In this example, the biaxial strain in its plane is sought at which the electron affinity of Bi2Te2Se (single layer) reaches 4.86 eV, within 0.02 eV. The question is answered by calculations with LDA in GPAW. The choice of settings is limited, since a run can be set up only at -0.8, 0, +0.8 and +1.6 %.

At 0 %, the first run gives 4.74 eV. This value is too low. From a single run it cannot be told in which direction to go, so a second run is made at -0.8 %. It gives 4.61 eV. A straight line through the last two runs reaches the target at about +0.74 %. The nearest setting available is +0.8 %, where 4.87 eV is obtained. The difference from the target, 4.86 eV, is now within the tolerance, so the search can be ended.

For reference, every run made so far is given below, in order.

```
strain (%)	electron affinity (eV)
0	4.74
-0.8	4.61
0.8	4.87
```